This section finds the strain along [1-100] under uniaxial stress at which the density of LiAgF2 (R-3m) comes to 5.062 g/cm³, within 0.004 g/cm³, using calculations with MACE-MPA-0 in MACE 0.3.16. Calculations are available only at -3, -2, -1 and 0 %.

The calculation at 0 %, the first in the series, gives 5.008 g/cm³.
So far the value is too low. It is known that stretching a crystal usually lowers its density, and this points to -1 % as the next setting. The calculation there gives 5.037 g/cm³.
By a linear estimate from the last two runs, the target lies at about -1.9 %. The closest setting that can be used is -2 %, and it gives 5.065 g/cm³.
The target is reached within the tolerance, and the search finishes here.